The target is a volume per atom of 13.368 Å³ for Ba2HfTiO6 (P4/mmm), with a tolerance of 0.030 Å³. The setting to be varied is the biaxial strain in the (110) plane. All runs use PET-OMAD-S in UPET. The choice of setting is limited. A run can be made at -2.4, -1.6, -0.8 and 0 % only.

A first calculation at 0 % yields 13.423 Å³.

So far the result is too high. It is known that stretching a crystal usually gives it more volume. The search therefore moves to -1.6 %. The value there is 13.129 Å³.

The target is enclosed by the runs at -1.6 % and 0 %. We therefore try -0.8 %, between them, and obtain 13.275 Å³.

The target of 13.368 Å³ falls between the results of -0.8 % and 0 %, which are adjacent settings. Both miss the tolerance. We therefore report 0 % as the closest, with 13.423 Å³. A linear estimate gives about -0.30 % for the target.